## The biaxial strain in the (001) plane that gives BiSb3Te2Se4 (Pm) a chosen density

The target is a density of 6.712 g/cm³ for BiSb3Te2Se4 (Pm), within 0.020 g/cm³. The setting to vary is biaxial strain in the (001) plane. Each run uses PBE+D3(BJ) in GPAW. The settings at which a calculation may be performed are restricted to -3, -1.5, 0, +1.5 and +3 %.

The search begins at −1.5 %. There the value is 6.799 g/cm³.

So far the result was too high. It is known that stretching a crystal usually lowers its density. That pointed to 0 % as the next setting. The run gave 6.707 g/cm³.

The target is 6.712 g/cm³, and this is within the tolerance. We stop here.

The runs can be interpolated. They place the exact value of 6.712 g/cm³ near −0.08 %.